Calculations with PBE in CP2K are used to determine the pressure at which YB2 (P6/mmm) has a mean nearest-neighbour distance of 2.139 Å, within 0.002 Å. Because the runs were restricted to 0, 4, 8 and 12 GPa, intermediate settings are not considered here.

Starting at 0 GPa, the calculation returns 2.172 Å. As the result is too high and pressure usually brings the atoms closer together, the search moves to 8 GPa. That run gives 2.140 Å. In total two runs were needed, as this result falls within the tolerance.